Identification of a crystal of prescribed band gap among crystals that contain zinc

The question is which of 14 crystals that contain zinc has a band gap of 1.157 eV, within 0.100 eV. Candidates were calculated one after another with HSE06 using VASP. Values of the formation energy, obtained in earlier calculations, are available for all candidates and are listed below.

```
candidate    structure  formation energy (eV/atom)
MgZn3Se4         P-4m2                      −0.999
ZnBeTeSe          Ima2                      −0.667
ZnSnPbSe3         P3m1                      −0.478
ZnBePbSe3         P3m1                      −0.614
ZnCu2GeS4           P1                      −0.564
ZnBeO2           I-42d                      −2.176
ZnSnAsP     I2_12_12_1                      −0.257
HfZnN2            R-3m                      −1.046
TaZn2N3         Cmc2_1                      −0.605
ZnSnO3             R-3                      −1.603
ZnIn2Se4         P-42m                      −0.733
Zn3Cd2Se4S         R3m                      −0.810
Zn3CuS4          P-43m                      −0.662
ZnInAsTe           R3m                      −0.478
```

Among crystals that contain zinc, a higher formation energy has been found in earlier results to go mostly with a smaller band gap, and the choice of candidates was guided accordingly.

For ZnSnO3, the first candidate, the calculation gave 3.375 eV. As the value exceeded the target, ZnIn2Se4, whose formation energy is higher at −0.733 eV/atom, was calculated next and gave 1.847 eV. According to a linear estimate, a formation energy of about −0.340 eV/atom is required. The nearest candidate left is ZnSnAsP, at −0.257 eV/atom, which gave 1.179 eV. The search was accordingly concluded, this crystal being the one that was looked for.